The density of AlInO3 (R32) should come to 5.837 g/cm³, within 0.008 g/cm³. Runs with PBEsol in VASP search for the biaxial strain in the (11-20) plane that gives it. Runs are possible only at -0.8, 0, +0.8 and +1.6 %.

Starting at 0 % gives 5.952 g/cm³. The current result is too high. This points to +0.8 %, because stretching a crystal usually lowers its density, and the run at +0.8 % gives 5.895 g/cm³. A straight line through the last two runs reaches the target at about +1.61 %. The nearest available setting, +1.6 %, gives 5.841 g/cm³. That meets the target: at +1.6 %, the result is 5.841 g/cm³, after three runs.